Which of these 12 crystals that contain gallium has a band gap of 2.05 eV, within 0.10 eV? We calculate the band gap with G0W0@PBE in VASP, one candidate at a time. The crystal structures were relaxed beforehand with a different method, PBEsol.

We do know one thing in advance: the mean atomic mass of each candidate, listed below.

| candidate | mean atomic mass (u) |
|---|---|
| AlGa3As2P2 (Cmm2) | 55.99 |
| AlGaB2As4 (P-42m) | 52.25 |
| AlGa2Sb3 (I-4m2) | 88.62 |
| Al3GaP4 (P-43m) | 34.32 |
| YAlGaInN4 (Cm) | 44.56 |
| LiGaO2 (R-3m) | 27.17 |
| Al2GaInSb2As2 (Fmm2) | 78.98 |
| Al2GaAsP2 (P3m1) | 43.43 |
| Y3GaN4 (Pm) | 49.06 |
| GaAlP2 (P3m1) | 39.66 |
| GaBPN (P3m1) | 31.38 |
| AlGa3O6 (Cm) | 33.21 |

Earlier results for crystals that contain gallium show that those with a higher mean atomic mass mostly have a smaller band gap. We use this to guide the choice.

We start with Y3GaN4. Its band gap is 1.78 eV. That is too low, so we turn to a crystal with a lower mean atomic mass: YAlGaInN4, with 44.56 u. It gives 2.07 eV. This crystal is the one we were looking for, since its result lies within the tolerance of the target.